Strain along [010] under uniaxial stress needed to reach a target uniaxial stress in W2MoO9 (Cmmm)

The task is to find the strain along [010] under uniaxial stress at which W2MoO9 (Cmmm) has a uniaxial stress of 2.92 GPa, to within 0.70 GPa. The calculations use PBE in SIESTA. For this question, results exist at -2, -1, +1 and +2 % only.

The first run, at −2 %, gives −6.96 GPa.
The value so far is too low. Since more stretching needs more tensile stress, the next setting to try is −1 %, which gives −3.42 GPa.
The last two results, joined by a straight line, reach the target at about +0.8 %. Taking the nearest available setting, +1 %, gives 3.34 GPa.
The value is within the tolerance, which completes the search after three runs.